Which of 12 crystals that contain gallium has a minimum direct gap of 0.96 eV, to within 0.04 eV? The minimum direct gap is calculated for one candidate at a time, with PBEsol+D3(BJ) in GPAW. Earlier calculations have already provided the volume per atom for all the candidates, which are listed here.

```
candidate,structure,volume per atom (Å³)
GaS,P6_3/mmc,20.621
Ga2Au2TeS3,C2,21.950
GaAlAs2,Pmc2_1,22.362
GaN,rock salt,9.395
GaP,wurtzite,20.116
Ga8Se5S3,P3m1,22.174
Ga6AsP5,Pmm2,20.480
GaAlP2,I-42d,20.092
AlGa2As3,I-4m2,22.384
GaInP2,P-4m2,22.284
GaIn2AsP2,P3m1,23.885
Ga8Te2Se3S3,P3m1,23.310
```

Previous work on crystals that contain gallium shows that a larger volume per atom mostly comes with a smaller minimum direct gap, which gives us a sensible order in which to try the candidates.

Our first candidate, Ga6AsP5, gives 1.38 eV. Since the value is too high, we try AlGa2As3, whose volume per atom is larger at 22.384 Å³. The result is 1.00 eV. That matches the target of 0.96 eV within the tolerance, and the search is complete after two runs.